# Screening crystals that contain copper for a target bulk modulus

Using the unnamed code with r2SCAN, we calculate the bulk modulus of 10 crystals that contain copper, one at a time, until one reaches 230.0 GPa within 6.0 GPa.

The table below lists the formation energy for every candidate, taken from earlier calculations.

| candidate | formation energy (eV/atom) |
|---|---|
| TiZnCu2S4 (I-42m) | -0.924 |
| TiAlCu (half-Heusler) | -0.230 |
| LiCuS (P4_2/mmc) | -0.835 |
| Sr3Cu2PbO6 (P-1) | -1.972 |
| NiCu (P4/mmm) | 0.083 |
| In2CuSbSe2 (I-4m2) | -0.398 |
| In8CoCuPd2 (I4/mmm) | -0.239 |
| ZnGa2CdCu2S6 (P1) | -0.762 |
| CuIr (WC type) | 0.131 |
| Cu2PbS2 (I4/mmm) | -0.350 |

Among crystals that contain copper, a higher formation energy has mostly gone with a higher bulk modulus in earlier results. We use this to pick candidates.

Starting with In2CuSbSe2, we obtain a bulk modulus of 53.1 GPa.

The result is below the target. Next is CuIr, with a higher formation energy of 0.131 eV/atom, giving 257.9 GPa.

Fitting a straight line to the last two results gives a formation energy near 0.059 eV/atom. Running NiCu, at 0.083 eV/atom, yields 197.8 GPa.

The search ends without a hit. Going by the results so far and the rule we followed, the formation energy of the wanted crystal should lie between 0.083 eV/atom and 0.131 eV/atom. None of the untried candidates meets this. For reference, the nearest result was 257.9 GPa, for CuIr.